## Using biaxial strain in the (001) plane to adjust the density of ZrTi3CrN5 (I4mm)

Our task is to find the biaxial strain in the (001) plane that brings the density of ZrTi3CrN5 (I4mm) to 6.30 g/cm³, within 0.01 g/cm³. Each trial is a calculation with PBEsol, run in the unnamed code. Runs can only be made at -2.4, -1.6, -0.8 and 0 %.

Our first run is at 0 %. It yields 6.07 g/cm³. Here the result is too low. Since stretching a crystal usually lowers its density, we can tell where to look rather than guess. The next run uses −0.8 %, and it yields 6.15 g/cm³. The last two runs define a straight line. It meets the target at about −2.30 %, so we take the nearest setting, −2.4 %. The result is 6.30 g/cm³. The result lies within the tolerance, so no further runs are needed.

All runs mentioned above are shown in the table below. Their order follows the order of the work.

```
strain (%)  density (g/cm³)
0                      6.07
−0.8                   6.15
−2.4                   6.30
```